Which shear strain between [100] and [010] brings the mean nearest-neighbour distance of ZrHfTi2Ir4Si4 (Pm) to 2.523 Å? We accept results within 0.001 Å. Each run is done with the unnamed plane-wave code at the PBE level. Runs can be done at 0, +1.5, +3 and +4.5 % and nowhere else. Any answer has to come from one of these settings.

Run 1 is at +4.5 % and gives 2.509 Å. Run one sat at the edge of the available settings. The value it gave was too low. So the search can only move one way from here. Next up is +1.5 %, which gives 2.523 Å. This matches 2.523 Å within the tolerance. No further runs are needed.